## Finding a crystal with a set band gap among crystals that contain bismuth

Which of these 14 crystals that contain bismuth has a band gap of 1.78 eV, to within 0.07 eV? We work through them one at a time with SCAN+rVV10 in VASP 6.6.1. From earlier calculations we already know the mean nearest-neighbour distance of every candidate. Here they are:

| candidate | structure | mean nearest-neighbour distance (Å) |
|---|---|---|
| GaBiSeO6 | P312 | 1.8926 |
| Bi2Se3 | R3m | 2.8995 |
| TiBiO3 | R-3c | 2.0924 |
| InBiSe3 | R3m | 2.7875 |
| Bi2Te2Se | R-3m | 3.0525 |
| In2Bi2Te3S3 | Pm | 2.7475 |
| InBiTeS2 | Pm | 2.7111 |
| In4BiAs3 | P-43m | 2.6772 |
| BaBiO3 | R-3 | 2.2606 |
| BiFeO3 | R3c | 2.0105 |
| In2BiP | P-4m2 | 2.6649 |
| In2BiSb | P-4m2 | 2.8497 |
| GaBiTeO6 | P312 | 1.9856 |
| TaPb2BiO6 | Pmm2 | 2.0797 |

For crystals that contain bismuth, earlier results show a band gap that is mostly smaller where the mean nearest-neighbour distance is larger. We let this guide which candidate to try. First up is Bi2Te2Se, with a result of 0.22 eV. The result is below the target. We move to a smaller mean nearest-neighbour distance and pick BaBiO3 (2.2606 Å), which gives 0.25 eV. That is too low, so next we take a crystal with a smaller mean nearest-neighbour distance: GaBiSeO6, whose mean nearest-neighbour distance is 1.8926 Å. It gives 1.87 eV. A straight line through the last two results puts the target at a mean nearest-neighbour distance of about 1.9130 Å. Of the candidates left, GaBiTeO6 comes nearest (1.9856 Å), and it gives 2.65 eV. The value for GaBiTeO6 moved the wrong way, which shows that the mean nearest-neighbour distance is not the whole story. We keep going. To bring the value down we choose a larger mean nearest-neighbour distance: TiBiO3 has 2.0924 Å and gives 0.00 eV. The linear estimate says a mean nearest-neighbour distance of about 2.0207 Å. We pick BiFeO3, whose mean nearest-neighbour distance of 2.0105 Å is the closest available, and obtain 1.77 eV. This is close enough to the target of 1.78 eV, and the search ends with this crystal after six runs.